Searching among crystals that contain gallium for a chosen minimum direct gap

There are 12 crystals that contain gallium to choose from, and the target is a minimum direct gap of 1.0 eV, within 0.1 eV. Each candidate gets its own WC calculation in FLEUR MaX-R8.1. Structural relaxation was done beforehand, with PBE. The mean atomic mass of every candidate is already known and is listed below.

| candidate | mean atomic mass (u) |
|---|---|
| GaInO3 (P6_3/mmc) | 47 |
| ScAlGaInO6 (Cm) | 35 |
| Ga4AsP3 (Cm) | 56 |
| Al2GaInO6 (R3) | 33 |
| Sc3AlGaN5 (Imm2) | 30 |
| YGa4InN6 (Cm) | 47 |
| AlGaIn2O6 (P-6m2) | 42 |
| Ga2AsP (P-4m2) | 61 |
| GaBSbAs (R3m) | 69 |
| ScGa2InO6 (Cm) | 40 |
| LuGa2InO6 (Cm) | 53 |
| Al2GaInP4 (P-4m2) | 45 |

A useful pattern holds for crystals that contain gallium in earlier results: a higher mean atomic mass mostly comes with a smaller minimum direct gap.

The first candidate is AlGaIn2O6, and its minimum direct gap comes out as 1.8 eV. Since the value is above the target, Ga4AsP3 follows, its mean atomic mass of 56 u being higher. It returns 1.0 eV. That matches the target of 1.0 eV, so this crystal is the one sought.